Finding a target mean nearest-neighbour distance among crystals that contain hafnium

We search 15 crystals that contain hafnium for a mean nearest-neighbour distance of 1.951 Å, within 0.020 Å. Each candidate is calculated in turn with SevenNet-0 in SevenNet 0.13.0.

The table below gives the known mean atomic mass of each candidate.

| candidate | structure | mean atomic mass (u) |
|---|---|---|
| HfTi2CN2 | Imm2 | 52.37 |
| Hf2SiPbO8 | P3m1 | 60.02 |
| HfTi2N2O | I4mm | 53.04 |
| HfPd5 | F-43m | 118.43 |
| Y2HfGeO7 | Cm | 49.18 |
| HfGe2SnO8 | P2/m | 47.54 |
| ZrHfSO3 | Amm2 | 58.30 |
| HfV3N4 | P4/mmm | 48.42 |
| Sr4ZrHf3O12 | P4/m | 58.46 |
| HfTi2MoO8 | Cmm2 | 41.51 |
| Zr2HfTiO8 | C222 | 44.73 |
| HfO | P-62m | 97.24 |
| BaSrHfTiO6 | I-4 | 54.73 |
| HfTiSi2 | Pmc2_1 | 70.63 |
| HfTi2Pb3O9 | Cmmm | 69.32 |

The choice follows a trend seen in earlier results for crystals that contain hafnium. Those with a higher mean atomic mass mostly have a larger mean nearest-neighbour distance.

The search begins with HfPd5, which gives a mean nearest-neighbour distance of 2.743 Å. This is too high. So a crystal with a lower mean atomic mass is next: HfGe2SnO8, with a mean atomic mass of 47.54 u. It gives 1.950 Å. This is the crystal that was sought.